### Finding the share of Ti replaced by Ta that gives TiB2 (P6/mmm) a set density of states near the Fermi level

The share of Ti replaced by Ta is sought at which the density of states near the Fermi level of TiB2 (P6/mmm) comes to 0.133 states/eV per atom (tolerance 0.010 states/eV per atom). Method: PBEsol in Quantum ESPRESSO. The search is restricted to the settings 0, 33.3, 66.7 and 100 %.

At 33.3 %: 0.212 states/eV per atom.

Too high, so a probe at 0 % follows and gives 0.129 states/eV per atom.

This matches 0.133 states/eV per atom within the tolerance. The search ends after two runs.